## Films that contain lithium: screening by electron affinity

9 films that contain lithium. Looking for an electron affinity of 1.89 eV (within 0.10 eV). One calculation per candidate, TPSS in VASP. Relaxation was done separately, with PBE. The table lists the band gap for each candidate. These values come from earlier calculations.

| candidate | crystal structure | film | band gap (eV) |
|---|---|---|---|
| Li2S(111) | antifluorite | 9.9 Å | 3.771 |
| Li2BrCl(110) | P4/mmm | 5.3 Å | 5.607 |
| Li3PSe4(100) | I-42m | 14.9 Å | 1.468 |
| Li3As(110) | Fm-3m | 19.5 Å | 1.322 |
| Li3Sb(110) | Fm-3m | 18.5 Å | 0.992 |
| LiTaO3(11-20) | R3c | 10.4 Å | 3.553 |
| LiAlO2(11-20) | R-3m | 12.7 Å | 3.788 |
| LiBiO3(11-20) | R-3c | 8.2 Å | 0.272 |
| LiI(10-10) | wurtzite | 11.9 Å | 4.712 |

We pick using a trend seen before in films that contain lithium. Those with a larger band gap mostly have a smaller electron affinity. The trend is not assumed beyond films that contain lithium. Began with Li3As(110), which gives 2.63 eV. The value is too high. With a larger band gap of 3.553 eV, LiTaO3(11-20) is next and gives 3.11 eV. Wrong direction with LiTaO3(11-20), despite its band gap. Keep searching. Over target, so larger band gap next. Candidate LiI(10-10), band gap 4.712 eV. Result: 1.94 eV. This crystal is the one we wanted. Search done after three runs.